This search looks for the biaxial strain in the (100) plane that brings the in-plane stress of Hf2TiSiO8 (Cmm2) to -8.8 GPa, within 1.0 GPa, using PET-OMat-S in UPET. Calculations are available at -2, -1, +1 and +2 % and at no other settings.

A first calculation at +1 % yields 5.5 GPa. Current result too high, and more stretching needs more tensile stress, so the search moves to -1 %. Result: -6.1 GPa.

The last change moved toward the target without reaching it, so -2 % is next and gives -13.0 GPa. The target of -8.8 GPa is bracketed by -2 % and -1 %, adjacent settings whose results both fall outside the tolerance. The nearer one is -1 % (-6.1 GPa). By straight-line interpolation the target would be reached at about -1.4 %.